There are 12 crystals that contain gallium to choose from. We look for one with an effective hole mass of 1.302 mₑ, within 0.050 mₑ, calculating one candidate at a time with rSCAN in VASP 6.6.1. A separate relaxation with PBE supplied the crystal structures. The band gap of each candidate has been calculated before. The table that follows reports these results.

```
candidate	structure	band gap (eV)
Lu2GaInO6	P-6m2	2.596
Al2Ga6P7N	Pm	1.043
Al3GaB2As6	Cm	0.580
AlGa3O6	Cm	3.043
Sc2GaInO6	P-6m2	2.709
AlGaSbAs	R3m	0.629
GaInN2	P3m1	0.537
LaYGa2O6	P4/mmm	3.485
AlGa4As4P	Cm	1.163
GaAlSb2	Cm	0.806
Al3GaO6	Pm	3.810
Al3Ga2Sb4As	Imm2	0.679
```

Earlier work on crystals that contain gallium shows a common tendency. Those with the larger band gap mostly also have the larger effective hole mass. The next candidate is chosen with this in mind.

For Al2Ga6P7N, the first candidate, the calculation yields 0.257 mₑ. The next candidate, Lu2GaInO6, has a larger band gap of 2.596 eV, since the last result was too low. It gives 1.208 mₑ. Through the two latest results we draw a straight line, which meets the target near a band gap of 2.750 eV. We take Sc2GaInO6, with 2.709 eV, and obtain 1.287 mₑ. With this result the target is met within the tolerance. This crystal is the answer, and the search took three runs.